The aim is to find, among 9 films with (10-10) faces, one with an ionisation energy of 6.25 eV, within 0.03 eV. Candidates are calculated one by one with PBEsol in GPAW. From earlier calculations, the band gap values are as follows.

| candidate | crystal structure | film | band gap (eV) |
|---|---|---|---|
| Al2S3(10-10) | R-3c | 7.0 Å | 2.2 |
| GeSn(10-10) | wurtzite | 7.5 Å, H-capped | 0.8 |
| Pb3SeS2(10-10) | P-3m1 | 11.0 Å | 0.7 |
| Pb3Te2Se(10-10) | P-3m1 | 7.7 Å | 0.5 |
| GaAs(10-10) | wurtzite | 6.9 Å | 1.1 |
| ZrSiC2(10-10) | P6_3mc | 14.2 Å | 0.2 |
| Ge(10-10) | R-3 | 6.4 Å, H-capped | 0.9 |
| SiSn(10-10) | P-3m1 | 11.0 Å, H-capped | 0.7 |
| ZnHgSe2(10-10) | P6_3mc | 10.8 Å | 0.5 |

In earlier results for films with (10-10) faces, the ionisation energy is mostly higher when the band gap is larger. This is used to choose the next candidate.

1. Run 1 is ZnHgSe2(10-10). Its ionisation energy is 5.32 eV.
2. To bring the value up, GaAs(10-10) is taken next, with a larger band gap of 1.1 eV. It gives 5.01 eV.
3. Against expectation, GaAs(10-10) moved the result away from the target. The band gap is a rough guide only. To bring the value up, Al2S3(10-10) is taken next, with a larger band gap of 2.2 eV. It gives 6.25 eV.

This is the crystal sought, and the search ends.